Which of 11 films with (11-20) faces has an ionisation energy of 3.5 eV, within 0.1 eV? Calculations with PBE in VASP are run for one candidate at a time. Before these calculations, all structures had been relaxed with PBEsol.

Earlier calculations give the band gap of each candidate. The values are listed below.

| candidate | crystal structure | film | band gap (eV) |
|---|---|---|---|
| LiNbO3(11-20) | R3c | 10.3 Å | 3.1 |
| AlInAsP(11-20) | R3m | 16.3 Å | 0.9 |
| Ca2IN(11-20) | R-3m | 5.6 Å | 0.6 |
| Cd4BiPCl2(11-20) | – | 9 Å, Bi at the surface | 0.7 |
| LaOF(11-20) | R-3m | 8.0 Å | 3.6 |
| Sc2TeSeO(11-20) | R3m | 5.5 Å | 1.4 |
| AgBiS2(11-20) | R-3m | 8.0 Å | 0.8 |
| Pb5SeS4(11-20) | R-3m | 8.4 Å | 1.2 |
| InTlS2(11-20) | R-3m | 7.7 Å | 1.1 |
| AlInSbAs(11-20) | R3m | 8.7 Å | 0.9 |
| InCuSeS(11-20) | P3m1 | 4.0 Å | 1.1 |

The choice among candidates rests on a trend seen earlier for films with (11-20) faces. There, a higher ionisation energy mostly accompanies a larger band gap.

The calculation begins with InTlS2(11-20) and yields 5.5 eV. The value exceeds the target, so the search moves to a smaller band gap. The next candidate, Ca2IN(11-20), has 0.6 eV. It yields 3.2 eV. Drawing a straight line through the two latest results gives a band gap of roughly 0.7 eV. Among those left, Cd4BiPCl2(11-20) lies nearest, at 0.7 eV. It yields 4.7 eV. The search ends without a match. The results so far and the rule that guided the search put the band gap of the wanted crystal between 0.6 eV and 0.7 eV. None of the untried candidates falls in that range. The closest result was that of Ca2IN(11-20), at 3.2 eV.